Crystals that contain lanthanum: locating a target volume per atom

This entry seeks, among 12 crystals that contain lanthanum, one with a volume per atom of 10.84 Å³, within 0.50 Å³. The volume per atom is calculated for one candidate at a time with PET-OMAD-S+D3(BJ) in UPET. The mean atomic mass of each candidate is already known:

| candidate | structure | mean atomic mass (u) |
|---|---|---|
| NaLaScNbO6 | C2/m | 39.6 |
| LaGaO3 | R-3c | 51.3 |
| LaLuAl2O6 | P4/mmm | 46.4 |
| La3Ti2N3O4 | I-4m2 | 51.5 |
| Ba2LaTaO6 | Fm-3m | 69.1 |
| Cs2NaLaCl6 | Fm-3m | 64.0 |
| LaAlO3 | Imma | 42.8 |
| La2MgTiO6 | P2_1/c | 44.6 |
| LaIO | P4/nmm | 93.9 |
| Li2La2Ti3O10 | I4/mmm | 35.0 |
| KLaTi2O6 | Fm-3m | 37.0 |
| NaLaTi2O6 | P4/mmm | 35.4 |

In earlier results for crystals that contain lanthanum, crystals whose mean atomic mass is higher mostly had a larger volume per atom. The search follows this rule within the family.

The search opens with La3Ti2N3O4, whose volume per atom comes out as 12.88 Å³. With the result too high, La2MgTiO6 is chosen for its lower mean atomic mass of 44.6 u. It returns 12.12 Å³. Too high a value calls for a lower mean atomic mass. The candidate NaLaScNbO6, with 39.6 u, is calculated next and gives 12.44 Å³. Against expectation, the result for NaLaScNbO6 moves away from the target, so mean atomic mass is not the only influence. Since the result exceeds the target, NaLaTi2O6 follows, its mean atomic mass being lower at 35.4 u. The result is 11.39 Å³. Since the result exceeds the target, Li2La2Ti3O10 follows, its mean atomic mass being lower at 35.0 u. The result is 11.06 Å³. This crystal matches the target of 10.84 Å³ and is the one that was looked for. The search ends after five runs.